The share of Co replaced by Ru required for Co3Rh (P-6m2) to have a lattice parameter a of 2.57 Å, within a tolerance of 0.01 Å, is found through a series of PBEsol calculations in VASP. Runs can be carried out at 0, 22.2, 55.6, 77.8 and 100 %, and at no other setting.

The first run, at 100 %, gives 2.69 Å. The value from the first run, made at the end of the available range, is too high. The search accordingly moves to the settings that remain on one side, beginning with 77.8 %, which gives 2.66 Å.

The value moved toward the target without reaching it, and the search continues further at 55.6 %, which gives 2.61 Å. The last two runs, joined by a straight line, point to roughly 38 %. At 22.2 %, the closest setting that can be used, the result is 2.57 Å. With the result inside the tolerance, the search is complete after four runs.